Of 13 crystals of space group Cmmm, the aim was to identify one with a formation energy of -0.556 eV/atom, to within 0.100 eV/atom. The formation energy was obtained with r2SCAN in the unnamed code, candidate by candidate.

Earlier calculations had provided the volume per atom for every candidate. These values are given in the following table.

| candidate | volume per atom (Å³) |
|---|---|
| LaZnNiSi | 18.9 |
| TiW | 16.0 |
| Nb3Cu | 16.5 |
| YNbO4 | 13.3 |
| Nb3Ag | 17.8 |
| ZrHfN | 15.8 |
| SrCo2O3 | 13.0 |
| VNi3Si8 | 13.5 |
| TiW7 | 15.9 |
| Co2NiRuSi8 | 13.2 |
| AlMoO4 | 9.8 |
| V4C3O | 9.0 |
| SrNi2O3 | 12.8 |

Earlier results for crystals of space group Cmmm showed that those with a larger volume per atom mostly had a higher formation energy, and this guided the choice of candidates.

The calculation for SrNi2O3, the first candidate, gave -1.643 eV/atom.

The value fell short of the target, and ZrHfN, whose volume per atom of 15.8 Å³ was larger, was calculated next. It gave -1.368 eV/atom.

As the result lay below the target, LaZnNiSi was taken next for its larger volume per atom of 18.9 Å³, and it gave -0.603 eV/atom.

The search therefore ended with this crystal, which came within the tolerance of the target.